Which of 9 crystals that contain copper has a transverse speed of sound of 2.73 km/s, within 0.08 km/s? I calculated the transverse speed of sound for one candidate at a time, using MACE-MPA-0 in MACE 0.3.16. The candidates and their known mean atomic masses are as follows.

```
candidate,structure,mean atomic mass (u)
ScCuSeO,Pmm2,50.87
Al2CoCu,P4/mmm,44.11
In2NiCuAg4,Pmm2,97.92
TaAlCoCu,P4mm,82.60
CuAg,P2_1/m,85.71
Cr6Cu2CN,Fm-3m,46.51
Cu4SiP10,R3m,39.47
Mg5CuO6,Cmmm,23.42
NaLi3Cu4O4,Imm2,30.17
```

For crystals that contain copper, earlier results show a lower transverse speed of sound mostly in those with a higher mean atomic mass. The search follows this.

The search begins with ScCuSeO, whose transverse speed of sound is 2.84 km/s. The result is above the target, so I took TaAlCoCu, with a higher mean atomic mass of 82.60 u. It gives 2.78 km/s. This is the crystal I was looking for, so the search ends here.